### Volume per atom of TaNbCN (Pmm2) as a function of strain along [010] under uniaxial stress

At which strain along [010] under uniaxial stress does the volume per atom of TaNbCN (Pmm2) reach 11.315 Å³, within 0.020 Å³? Calculations with PBE in VASP 6.6.1 answer this question. Calculations can only be run at -2, -1, 0, +1 and +2 %.

At −1 %, the first run gives 11.165 Å³.

So far the value is too low. Since stretching a crystal usually gives it more volume, the next setting lies on the side that corrects this, and +1 % gives 11.320 Å³.

The target of 11.315 Å³ is met within the tolerance, and no further runs are needed.

For exactly 11.315 Å³, interpolation between the runs suggests a setting of about +0.94 %.